Which of the 9 crystals with the zinc-blende structure has a band gap of 3.6 eV, give or take 0.1 eV? I checked one candidate at a time with PBE+D4 calculations in VASP 6.6.1.

Earlier calculations already give the volume per atom of every candidate, listed below.

| candidate | volume per atom (Å³) |
|---|---|
| InSb | 35.01 |
| InAs | 28.53 |
| GdO | 19.23 |
| BN | 5.86 |
| GaAs | 22.73 |
| GaP | 20.05 |
| ZnSe | 22.76 |
| MgO | 12.02 |
| GaN | 11.40 |

For crystals with the zinc-blende structure, previous results suggest that the volume per atom and the band gap mostly move in opposite directions. Candidates with a larger volume per atom should therefore have a smaller band gap, and I chose on that basis.

Starting with InSb, I got a band gap of 0.0 eV. Since the result was too low, I moved to a crystal with a smaller volume per atom, MgO (12.02 Å³), and got 3.6 eV. That matches the target of 3.6 eV, so the search among the crystals ended here after two runs.